The Young's modulus of crystals that contain aluminium and the search for a specified value

Calculations with PET-MAD-S 1.6, performed in UPET 0.3.1 for one candidate at a time, are used to find which of 8 crystals that contain aluminium has a Young's modulus of 88 GPa to within 8 GPa. The candidates and their formation energy, as known from earlier calculations, are given in the table below.

<table>
<tr><th>candidate</th><th>formation energy (eV/atom)</th></tr>
<tr><td>Al2AsP (P-4m2)</td><td>-0.6691</td></tr>
<tr><td>Sc3AlIn2N6 (C2/m)</td><td>-1.2756</td></tr>
<tr><td>Nb6AlSiC4 (P-6m2)</td><td>-0.6531</td></tr>
<tr><td>Al6CuRu2 (C2/m)</td><td>-0.5087</td></tr>
<tr><td>ZnAl7 (R-3m)</td><td>0.0054</td></tr>
<tr><td>Al2In3As2P3 (R3m)</td><td>-0.4632</td></tr>
<tr><td>Al7Ru (Cmmm)</td><td>-0.2092</td></tr>
<tr><td>AlInSbP (Cm)</td><td>-0.3340</td></tr>
</table>

For crystals that contain aluminium, earlier results indicate that the Young's modulus is mostly lower where the formation energy is higher. This trend is used to choose the next candidate. The search begins with AlInSbP, which gives 74 GPa. Since the result is too low, the search moves to a lower formation energy. The candidate Al2In3As2P3, whose formation energy is -0.4632 eV/atom, gives 84 GPa. The search among the crystals is therefore complete, with this crystal meeting the target of 88 GPa.